A target mean nearest-neighbour distance among crystals of space group P4/mmm that contain oxygen

The question: which of 13 crystals of space group P4/mmm that contain oxygen has a mean nearest-neighbour distance of 2.201 Å, within 0.007 Å? The mean nearest-neighbour distance is calculated with MACE-MPA-0 in MACE, one candidate at a time. The table gives the known mean atomic mass of each candidate:

```
candidate   mean atomic mass (u)
Ca2TaAlO6                   38.4
ZrSn2Pb3O9                  72.9
EuTi2PbO6                   55.1
SrHfSnPbO6                  68.8
La2SnPbO6                   70.0
Ti2NbPbO6                   49.2
Cs2NbSbO6                   57.6
Sr3Ta2SnO9                  59.2
ZrHf2Pb3O9                  80.9
Sr2FeNiO6                   38.6
Ba2SrSn3O9                  57.5
Ba2TiRuO6                   52.0
BaSr2Ru3O9                  50.7
```

Earlier results on crystals of space group P4/mmm that contain oxygen help here. Where the mean atomic mass is higher, the mean nearest-neighbour distance is mostly larger. The next candidate is chosen on this basis. The search begins with Ba2TiRuO6, which gives 2.182 Å. The result is too low. EuTi2PbO6 has a higher mean atomic mass, namely 55.1 u. It comes out at 2.129 Å. The rule of thumb does not hold for EuTi2PbO6. Its result moved away from the target. Clearly, the mean atomic mass is not the only factor. We are below the target. We pick a crystal with a higher mean atomic mass. That is La2SnPbO6, with 70.0 u, and it gives 2.259 Å. The linear estimate from the last two results is a mean atomic mass of about 63.4 u. Among the remaining candidates, Sr3Ta2SnO9 is nearest, with 59.2 u. The result is 2.202 Å. The target was 2.201 Å. This crystal meets it, so the search stops here.